## Point defects in crystals that contain carbon: search by change in volume per atom

Which of the 12 point defects in crystals that contain carbon has a change in volume per atom of -1.2 %, to within 0.2 %? Calculations with PBE in the unnamed code answer this, taking one candidate at a time.

Known distance to the site's neighbours of the candidates (earlier calculations):

| candidate | crystal structure | defect | mean distance to neighbours (Å) |
|---|---|---|---|
| Si3Ge4Sn2C | Imm2 | 25% Bi | 2.72 |
| Hf8C5 | R-3m | Ti-doped, cell of 26 atoms | 2.17 |
| Ti3WC2 | Ima2 | N-doped, cell of 24 atoms | 2.10 |
| GeC | Imm2 | Ga-doped, cell of 30 atoms | 2.02 |
| SiSn3C4 | Amm2 | 16.7% B | 1.85 |
| Si4GeC5 | R3m | B-doped, cell of 40 atoms | 1.78 |
| Si3GeC2 | I-4m2 | N-doped, cell of 30 atoms | 1.93 |
| LaNbInC | P6_3mc | 12.5% Al | 3.43 |
| In2CO | P3m1 | Cl-doped, cell of 36 atoms | 2.72 |
| TiSiC2 | R3m | As-doped, cell of 48 atoms | 2.42 |
| Ti8C5 | R-3m | N-doped, cell of 26 atoms | 2.15 |
| Si2GeC | Pmm2 | In-doped, cell of 32 atoms | 2.29 |

Rule from earlier results, limited to point defects in crystals that contain carbon: a larger distance to the site's neighbours mostly goes with a larger change in volume per atom. This rule guides the choice. Starting with Ga-doped GeC, the calculated change in volume per atom is -0.6 %. Since the value lies above the target, N-doped Si3GeC2 is chosen for its smaller distance to the site's neighbours of 1.93 Å. It yields -0.7 %. Too high. Next: SiSn3C4 with 16.7% B, with a smaller distance to the site's neighbours (1.85 Å). Result: -1.1 %. The tolerance is met, and this crystal is the one looked for. The search took three runs.